Here we look for the share of Ti replaced by Hf at which the band gap of TiSiO4 (P2) equals 4.2 eV, within 0.1 eV, based on PBE calculations in GPAW 26.7.0. All calculations start from structures that had already been relaxed with PBEsol. Runs are available only at the following settings: 0, 33.3, 66.7 and 100 %.

The search starts at 0 %, which gives 4.0 eV. A first run at the edge of the range gave too low a value. There is nothing further out to try, so the search moves inward to 66.7 %, which yields 4.4 eV. A linear estimate from the last two runs points to about 33 %. The run is made at 33.3 %, the nearest available setting, and yields 4.2 eV. That falls within the tolerance, which completes the search in three runs.

The table below lists all of these runs in the order in which they were made.

```
share replaced (%),band gap (eV)
0,4.0
66.7,4.4
33.3,4.2
```